The task is to find, among 10 crystals that contain titanium, a crystal whose shear modulus is 55.2 GPa within 3.0 GPa. I run PET-OMat-S in UPET for one candidate after another.

Earlier calculations give the mean nearest-neighbour distance for each candidate, as listed here.

| candidate | mean nearest-neighbour distance (Å) |
|---|---|
| TiAl3Ni3Mo (R3m) | 2.4890 |
| HfTi5Sn4 (P4/m) | 2.7888 |
| TiAl3Co3W (P-4m2) | 2.6040 |
| Ti2AlCu (P4mm) | 2.6715 |
| Ti2SnPbO6 (Fm-3m) | 2.1441 |
| TiAlCoW (Pmmm) | 2.6138 |
| Hf2TiV2N5 (Immm) | 2.1262 |
| ZrHfTiN3 (I4mm) | 2.1945 |
| TiMo3 (Pm-3n) | 2.5958 |
| Ti3Co (P4/mmm) | 2.6458 |

In earlier results for crystals that contain titanium, the mean nearest-neighbour distance and the shear modulus mostly move in opposite directions: a larger mean nearest-neighbour distance usually means a lower shear modulus. I let this guide the search.

The first candidate is ZrHfTiN3, and its shear modulus comes out as 137.9 GPa. This is too high, so I take a crystal with a larger mean nearest-neighbour distance next: HfTi5Sn4, whose mean nearest-neighbour distance is 2.7888 Å. It gives 54.9 GPa. So this crystal is the one I wanted, and I stop here.